### The maximum zone-centre phonon frequency without LO shift of Ti2CN (P4/mmm) as a function of pressure: locating the target

This part of the work searches over pressure for Ti2CN (P4/mmm) until its maximum zone-centre phonon frequency without LO shift matches 633 cm⁻¹ to within 1 cm⁻¹, using PBEsol calculations in VASP 6.6.1. Only 0, 2, 4, 6 and 8 GPa are open to us as settings for the runs.

The first run, at 0 GPa, gives 609 cm⁻¹. A value that is too low from the very end of the range narrows things down to one side. Our next run therefore used 4 GPa, and it returned 621 cm⁻¹. A linear estimate from the last two runs points to about 8.0 GPa. The nearest available setting is 8 GPa, and it gives 633 cm⁻¹. That is within the tolerance, so the search ends here after three runs.